**Which of the crystals that contain sodium has the wanted formation energy**

Among 9 crystals that contain sodium, we look for one with a formation energy of -1.926 eV/atom ± 0.060 eV/atom. Candidates are calculated one by one with SevenNet-0 in SevenNet. Each candidate's volume per atom, as found in earlier calculations, is given in the table.

| candidate | structure | volume per atom (Å³) |
|---|---|---|
| NaLaTi2O6 | Fm-3m | 11.883 |
| NaLaHfPbO6 | F-43m | 14.531 |
| Na2Li2SeO | R3m | 17.210 |
| NaCl | rock salt | 22.998 |
| Na2AgF4 | Cmmm | 16.258 |
| NaLaSn2O6 | Imm2 | 13.316 |
| Na6AsPO8 | P23 | 13.981 |
| Na2TaNbO6 | R3 | 12.391 |
| Na3Ag3P2 | Pmmm | 24.822 |

Since earlier results for crystals that contain sodium mostly pair a larger volume per atom with a higher formation energy, the search is guided by the volume per atom.

The search starts with Na2Li2SeO, which gives -1.152 eV/atom. The result is above the target. A smaller volume per atom is needed, so NaLaSn2O6 (13.316 Å³) comes next and gives -2.138 eV/atom. The last two results give a linear estimate of about 14.153 Å³ for the volume per atom. Among the rest, Na6AsPO8 (13.981 Å³) is nearest. It gives -1.934 eV/atom. With this result the target -1.926 eV/atom is met, and this crystal is the answer.